The question is which of 9 crystals of space group P4/nmm that contain oxygen has a transverse speed of sound of 1.599 km/s, within 0.070 km/s. To answer it, the transverse speed of sound is calculated with PET-OMat-S in UPET 0.3.1, one candidate after the other. Each candidate is listed here with its mean atomic mass, which needs no new calculation.

| candidate | mean atomic mass (u) |
|---|---|
| YClO | 46.8 |
| LaClO | 63.5 |
| LaMnBiO | 104.7 |
| MgZnO2 | 30.4 |
| LaFeBiO | 104.9 |
| MoO3 | 36.0 |
| HfWO4 | 71.1 |
| WO3 | 58.0 |
| WPO5 | 42.1 |

Earlier results indicate that, for crystals of space group P4/nmm that contain oxygen, the transverse speed of sound is mostly lower where the mean atomic mass is higher. The choice of candidates follows this pattern.

1. First in line is WPO5, with a calculated value of 3.768 km/s.
2. The result lies above the target. The next candidate therefore has a higher mean atomic mass: LaFeBiO, at 104.9 u, which gives 1.593 km/s.

This is the crystal that was sought, and no further candidates need to be checked.